### Tuning the band gap of ZnGeO3 (R-3) through the biaxial strain in the (11-20) plane

The question here is which biaxial strain in the (11-20) plane brings the band gap of ZnGeO3 (R-3) to 3.299 eV within 0.020 eV. It is answered with r2SCAN calculations in the unnamed code. At settings other than -1.5, 0, +1.5 and +3 %, no runs could be done.

The first run, at 0 %, gives 3.194 eV. Too low so far, and with only one run the direction is not known. A second run at +1.5 % gives 3.039 eV. From a straight line through the last two runs, the target should be reached near −1.0 %. The run at −1.5 %, the nearest available setting, gives 3.291 eV. The difference from the target is within the tolerance, and the search was complete after three runs.

The table below lists all runs described above, in the order in which they were made.

```
strain (%)  band gap (eV)
0                   3.194
1.5                 3.039
−1.5                3.291
```